Finding a crystal with a given electronic permittivity among crystals that contain cadmium

Question: which of 14 crystals that contain cadmium has an electronic permittivity of 5.710, within 0.100? The electronic permittivity is calculated for one candidate at a time with PBE in VASP.

Known minimum direct gap per candidate, taken from previous calculations:

```
candidate,structure,minimum direct gap (eV)
Sr3CdF8,Pm-3m,4.8
MgZnCd2S4,I-4,1.8
KCdF3,cubic perovskite,4.5
MgIn4CdO8,F-43m,1.4
Mg3CdF8,Pm-3m,4.8
CaCdAsBr,Pmm2,1.5
MgGa4CdO8,F-43m,2.2
CdHBrO,P6_3mc,1.6
KCdCO3F,P-6m2,1.7
CdF2,fluorite,3.4
CaCdF4,P4/mmm,4.2
CdHSeCl,P6_3mc,1.7
CaZnCdS3,P3m1,1.5
Ga2CdSe4,I-4,1.3
```

Earlier results for crystals that contain cadmium show that a larger minimum direct gap mostly goes with a lower electronic permittivity. This guides the choice of the next candidate.

Run 1: MgZnCd2S4. Result 5.446. Being below the target, this result points to a crystal with a smaller minimum direct gap. CaCdAsBr, whose minimum direct gap is 1.5 eV, gives 5.705. This crystal is the one sought. Search complete.